**Finding the pressure that gives NbP (I4_1md) a chosen mean nearest-neighbour distance**

Using PBEsol in GPAW, we look for the pressure that brings the mean nearest-neighbour distance of NbP (I4_1md) to 2.515 Å, within 0.002 Å. The runs can only be made at the following settings: 0, 2, 4 and 6 GPa.

A first calculation at 0 GPa yields 2.518 Å. We know that pressure usually brings the atoms closer together. With the current value too high, this points to 2 GPa as the next setting, which gives 2.510 Å. The search ends without a match. Between 0 GPa and 2 GPa the result passes 2.515 Å, yet both values stay outside the tolerance. The best available choice is 0 GPa, which gives 2.518 Å. A linear estimate places the target at about 0.7 GPa.